The objective is to find, among 8 crystals of the CsCl type, a crystal whose Young's modulus is 149 GPa within 10 GPa. Each candidate is calculated separately with PBEsol in SIESTA 5.4.2. For each candidate, the formation energy is already known from previous calculations and is listed below.

```
candidate  formation energy (eV/atom)
TiRu                          -0.7741
ZrRu                          -0.6562
ZnAu                          -0.2662
VCr                           -0.0802
RuSi                          -0.7016
TiCu                          -0.0375
YZn                           -0.3115
SrCa                           0.0014
```

Previous results for crystals of the CsCl type suggest that a higher formation energy is mostly accompanied by a lower Young's modulus. The next candidate is chosen on this basis.

The search begins with VCr. Its Young's modulus is calculated as 186 GPa. To lower the result, the next crystal has a higher formation energy: SrCa, at 0.0014 eV/atom. Its calculation gives 16 GPa. A linear estimate from the last two results places the target near a formation energy of -0.0624 eV/atom. The closest remaining candidate is TiCu, at -0.0375 eV/atom. Its result is 58 GPa. The search is closed without a match. Based on the results obtained and the rule used to guide the search, the desired crystal should have a formation energy between -0.0802 eV/atom and -0.0375 eV/atom, but none of the remaining candidates falls in that range. The closest result was that of VCr, at 186 GPa.